### Screening of crystals of space group R3m for minimum optical phonon frequency

Which of 8 crystals of space group R3m has a minimum optical phonon frequency of 42 cm⁻¹, within 1 cm⁻¹? To answer this, the minimum optical phonon frequency is calculated for one candidate at a time with r2SCAN in VASP 6.6.1. Each candidate's volume per atom, from earlier calculations, appears in the table below.

| candidate | volume per atom (Å³) |
|---|---|
| GaBSbAs | 20.52 |
| AlInSbN | 21.65 |
| AlBSbAs | 21.27 |
| AlGaSbP | 24.46 |
| Cs4CdAsP | 47.15 |
| Al2O3 | 9.01 |
| Al3Ga2As3P2 | 21.83 |
| InBSbAs | 23.24 |

Guided by earlier results for crystals of space group R3m, in which a larger volume per atom mostly came with a lower minimum optical phonon frequency, the search picks its candidates accordingly. For the first candidate, Al2O3, the minimum optical phonon frequency comes out as 235 cm⁻¹. Since the result exceeds the target, the next candidate is Cs4CdAsP, with a larger volume per atom of 47.15 Å³. Its result is 28 cm⁻¹. Too low a result leads to AlGaSbP, a candidate with a smaller volume per atom (24.46 Å³). The calculation gives 77 cm⁻¹. The search ended without a match. Based on the results gathered and the rule that guided the search, the wanted crystal was expected to have a volume per atom between 24.46 Å³ and 47.15 Å³, yet none of the untried candidates fell within that range. The closest result was that of Cs4CdAsP, at 28 cm⁻¹.